**The band gap of Cs2PtC2 (P-3m1) as a function of biaxial strain in the (10-10) plane**

For Cs2PtC2 (P-3m1), the band gap depends on the biaxial strain in the (10-10) plane. We look for the setting that gives 1.19 eV, within 0.02 eV, using r2SCAN in GPAW. Only a fixed set of settings can be run: -2.25, -1.5, -0.75 and 0 %.

A first calculation at 0 % gives 1.37 eV. The first setting tried was the outermost one available. The value it produced was too high. Only one direction is left open. The next run uses −1.5 % and returns 1.22 eV.

That step brought us closer but did not reach the target. We go on to −2.25 % and obtain 1.14 eV. No setting gives a result within the tolerance. The target, 1.19 eV, lies between the results for the neighbours −2.25 % and −1.5 %. The closer of these is −1.5 %, at 1.22 eV. If we interpolate linearly, the target would be reached at about −1.78 %.